## Adjusting strain along [0001] under uniaxial stress to reach a target volume per atom in GaIn3P4 (R3m)

At which strain along [0001] under uniaxial stress does the volume per atom of GaIn3P4 (R3m) come to 25.550 Å³, to within 0.020 Å³? This question is addressed through GFN1-xTB calculations carried out in tblite. The available settings are limited to -1, 0, +1 and +2 %, and calculations at intermediate values are not possible.

The initial run was made at 0 % and produced 25.317 Å³. Because stretching a crystal usually gives it more volume, a value that is too low indicates which side of the range to pursue. The run at +1 % was chosen on that basis and yields 25.429 Å³. A linear estimate from the last two results places the target at about +2.1 %. The run was made at +2 %, the closest setting available, and yielded 25.541 Å³. The tolerance is met, and the search is accordingly closed.

A summary of every run described above follows, listed in the order in which the runs were completed.

| strain (%) | volume per atom (Å³) |
|---|---|
| 0 | 25.317 |
| 1 | 25.429 |
| 2 | 25.541 |